This section follows a search for the biaxial strain in its plane that gives SbI3 (single layer) an electron affinity of 3.782 eV, within 0.010 eV, the electron affinity being calculated with HSE06@PBE in GPAW. All structures had first been relaxed with r2SCAN, and the present calculations were carried out on these relaxed structures. The search is confined to the settings -1.6, -0.8, 0, +0.8 and +1.6 %, since these are the only ones at which a run can be made.

Starting at 0 %, one obtains 3.736 eV.

The value is below the target, and a single run leaves open which way to go. A further run is therefore made at +0.8 %, with the result 3.788 eV.

The value is within the tolerance, so the search stops at this point.

Interpolating between the runs, one would reach exactly 3.782 eV at about +0.708 %.